A screen of crystals of space group I-4 for a chosen band gap

We search 12 crystals of space group I-4 for one with a band gap of 1.55 eV to within 0.07 eV. Candidates are calculated one after another using r2SCAN in GPAW 26.7.0. Earlier calculations provide the formation energy for every candidate. These values are collected below.

```
candidate    formation energy (eV/atom)
AlGaCuAgTe4                     −0.3736
Al2HgTe4                        −0.4924
Al4SeC2S                        −0.6682
ScAlCdTe4                       −0.7718
Tl2HgTe4                        −0.1823
MgHgPb2As4                      −0.1126
Hg5Te4Se                        −0.2362
GeSnSe4                         −0.3548
Hg2GeSnP4                       −0.0164
Cu2GeSnP4                       −0.0644
In2CdSe4                        −0.7370
BeCdSnPbAs4                     −0.1605
```

The choice of the next candidate follows a tendency seen in earlier results for crystals of space group I-4, where a higher formation energy mostly goes with a smaller band gap.

We start with Tl2HgTe4, which gives 0.20 eV.

Since the result is too low, the next candidate should have a lower formation energy. We choose Al4SeC2S, with −0.6682 eV/atom, and obtain 1.89 eV.

From the last two results, a linear estimate suggests a formation energy of about −0.5704 eV/atom. We therefore calculate Al2HgTe4, whose formation energy of −0.4924 eV/atom is the closest left, and obtain 1.59 eV.

No further crystals need to be examined, since this one meets the target within the tolerance.